Target: a maximum zone-centre phonon frequency without LO shift of 198 cm⁻¹, within 20 cm⁻¹, among 10 crystals of space group R3m. Each candidate is calculated in turn with PET-MAD-S 1.6 in UPET. From earlier calculations, the volume per atom of each candidate is:

| candidate | volume per atom (Å³) |
|---|---|
| NbAlC | 12.67 |
| Mg2AuN | 14.28 |
| AlGaSbP | 24.48 |
| Mg2Cd2HgS5 | 24.46 |
| Ti2Si3C5 | 11.43 |
| GaIn3Sb4 | 33.50 |
| VAlGe2 | 18.78 |
| ZrSi8SnC10 | 11.49 |
| Zn5TeSe2S2 | 22.56 |
| Ga4BSb3As2 | 24.19 |

Earlier results for crystals of space group R3m show that those with a larger volume per atom mostly have a lower maximum zone-centre phonon frequency without LO shift. This guides the choice of candidates. VAlGe2 was calculated first and gives 323 cm⁻¹. Too high. Moving to a larger volume per atom, the next candidate is Zn5TeSe2S2 (22.56 Å³), which gives 326 cm⁻¹. Contrary to the trend, Zn5TeSe2S2 moves the result away from the target. The search proceeds with volume per atom as a rough guide only. With the result too high, the search moves to AlGaSbP, whose volume per atom is 24.48 Å³, a larger value. It yields 380 cm⁻¹. The result for AlGaSbP moved away from the target, against the rule of thumb, so volume per atom is not all that counts. The search continues. With the result too high, the search moves to GaIn3Sb4, whose volume per atom is 33.50 Å³, a larger value. It yields 211 cm⁻¹. Since this crystal fits, the search stops after four runs.